We searched for the strain along [1-100] under uniaxial stress that brought the density of ZrRuAs (P-62m) to 8.947 g/cm³, within 0.006 g/cm³, using PET-OMat-S calculations in UPET. Runs were limited to -2, -1, 0, +1 and +2 %, and the answer was sought among these settings only.

The first run, at 0 %, gave 8.884 g/cm³. The next setting followed from physics: stretching a crystal usually lowers its density. As the value was too low, we ran −2 %, which gave 8.944 g/cm³. This was close enough to the target, and we stopped the search at that point.